The task is to find, among 10 crystals that contain phosphorus, one whose longitudinal speed of sound is 4.57 km/s within 0.10 km/s. Candidates are calculated one by one with r2SCAN, using VASP. For every candidate the mean nearest-neighbour distance is already known from earlier calculations. The table below collects these values.

| candidate | structure | mean nearest-neighbour distance (Å) |
|---|---|---|
| BP | zinc blende | 1.962 |
| AlPO4 | I-4 | 1.559 |
| Al2AsP | Pmn2_1 | 2.391 |
| Y2PN | P4/mmm | 2.665 |
| BaNbPO2 | P4/mmm | 2.342 |
| AlTlAsP | P3m1 | 2.494 |
| In2AsP | R3m | 2.581 |
| In4AsP3 | P-43m | 2.572 |
| LuNiP | half-Heusler | 2.526 |
| GaIn2Bi2P | I-4m2 | 2.682 |

Among crystals that contain phosphorus, a larger mean nearest-neighbour distance has mostly gone together with a lower longitudinal speed of sound in earlier results, and the search makes use of this. For In4AsP3, the first candidate, the calculation gives 4.72 km/s. The result lies above the target. The next candidate therefore has a larger mean nearest-neighbour distance, namely In2AsP at 2.581 Å, and gives 4.53 km/s. With this result inside the tolerance, the search among the crystals stops here.